This search looks for the thickness of a film with (001) faces that brings the density of states near the Fermi level of Ti2CrN3 (Immm) to 0.376 states/eV per atom within 0.002 states/eV per atom. All runs use PBEsol in VASP. For now, the runs are limited to the settings 4.4, 8.8, 13.1 and 17.5 Å.

A first run at 8.8 Å comes out at 0.411 states/eV per atom. That is too high, and one run does not show which way to go, so a second run follows at 17.5 Å. It gives 0.377 states/eV per atom. That is close enough to 0.376 states/eV per atom, and the search stops after two runs.